Problem: find the biaxial strain in the (0001) plane for which the volume per atom of ScZnGaO4 (R3m) equals 11.21 Å³ within a tolerance of 0.02 Å³. Calculations use PET-OMAD-S+D3(BJ) in UPET. Consider only -1.2, 0, +1.2 and +2.4 %, since runs at any other setting are not possible here.

We begin at +2.4 % and obtain 11.34 Å³. The value so far is too high. Since stretching a crystal usually gives it more volume, the next setting is 0 %. It gives 11.06 Å³.

A linear estimate based on the last two runs gives about +1.3 %. At +1.2 %, the nearest available setting, the result is 11.21 Å³. The tolerance is satisfied, and the search is complete.